# Finding the thickness of a film with (010) faces that gives Ga2InN3 (Imm2) the wanted electron affinity

We look for the thickness of a film with (010) faces that brings the electron affinity of Ga2InN3 (Imm2) to 4.759 eV, with a tolerance of 0.010 eV. The calculations use HSE06@PBE as implemented in GPAW 26.7.0. The structures used here come from a prior relaxation with PBE. The choice is restricted to the settings 5, 10, 15 and 20 Å, since runs are possible at these values only.

At 10 Å, the starting point, the result is 4.887 eV. Since the result is too high and the direction is not yet known, a second run at 20 Å is needed. It yields 4.974 eV. That moved away from the target, so we turn around and try 5 Å, which yields 4.756 eV. With the result inside the tolerance around the target of 4.759 eV, the search is complete.

The table below lists all of these runs in the order in which they were made.

```
thickness (Å)  electron affinity (eV)
10                              4.887
20                              4.974
5                               4.756
```